**Finding the biaxial strain in the (0001) plane at which Mg3P2 (P-3m1) reaches a target electronic permittivity**

Which biaxial strain in the (0001) plane gives Mg3P2 (P-3m1) an electronic permittivity of 9.245? We accept results within 0.007. The calculations use VASP with PBEsol. The choice is limited to -1, -0.5, 0, +0.5 and +1 %. A run at a setting in between is not possible.

Our first calculation is at -0.5 %. It yields 9.271. We are above the target. To find the direction, we also run at -1 %. This gives 9.247. It is within the tolerance. So two runs were enough to reach the target.